Question: which strain along [1-100] under uniaxial stress gives Si9Ge (R3m) a transverse strain of 0.29 %, to within 0.06 %? Runs with SevenNet 0.13.0 at the SevenNet-0 level settle it. The calculations are limited to -2, -1, +1 and +2 %.

The run at −2 % comes first and gives 0.58 %. The value so far is too high. Since a crystal that is stretched in one direction usually shrinks across it, the next setting is −1 %, which gives 0.28 %.

The target, 0.29 %, is met within tolerance, and the search ends. Between the runs, an interpolation puts exactly 0.29 % near −1.03 %.